Which of 11 crystals of three elements had a band gap of 1.18 eV, within 0.10 eV? We calculated one candidate after another with PBEsol in VASP 6.6.1. All structures had first been relaxed with PBE.

The table gives the mean atomic mass of each candidate, known in advance.

| candidate | structure | mean atomic mass (u) |
|---|---|---|
| Mn2Co2N | Cmmm | 48.35 |
| Si3SnO8 | Pmm2 | 27.58 |
| TaNbC2 | P-6m2 | 74.47 |
| Li6CdCl8 | Fm-3m | 29.18 |
| AlNiCu | I4mm | 49.74 |
| InOF | Fddd | 49.94 |
| BaPdF4 | I4/mcm | 53.29 |
| MnCdO2 | Pmmm | 49.84 |
| GaAl3N4 | P3m1 | 25.84 |
| Pt3IrSi4 | Pm | 111.22 |
| Ti2Sn3O10 | P4_2/mnm | 40.79 |

For crystals of three elements, a higher mean atomic mass had mostly come with a smaller band gap in earlier results, so the search followed that trend. We started with GaAl3N4, which gave 3.11 eV. Too high: the next choice was BaPdF4, whose mean atomic mass was higher at 53.29 u. The result was 1.22 eV. This was the crystal being looked for, and the search ended there.